GeSe (single layer): the biaxial strain in its plane needed for a wanted mean nearest-neighbour distance

The aim is to find the biaxial strain in its plane at which GeSe (single layer) has a mean nearest-neighbour distance of 2.538 Å, to within 0.001 Å. I use LDA in GPAW. Available settings: 0, +0.75, +1.5 and +2.25 %. Calculations at other settings are not possible.

I start at 0 % and obtain 2.535 Å.

The value so far is too low. Since stretching a crystal usually moves its atoms apart, I moved to +0.75 %, which gives 2.538 Å.

This result lies within the tolerance of the target, and I stop after two runs.